At which pressure does PtS (P4_2/mmc) have a density of 10.664 g/cm³? Tolerance 0.040 g/cm³. Runs use PBEsol in SIESTA. The available settings are 0, 3, 6 and 12 GPa. Nothing in between can be run.

First run at 0 GPa: 10.257 g/cm³.

Value too low at this point. Pressure raises the density, so we try 6 GPa next. The run gives 10.686 g/cm³.

The result is within the tolerance. The search is finished after two runs.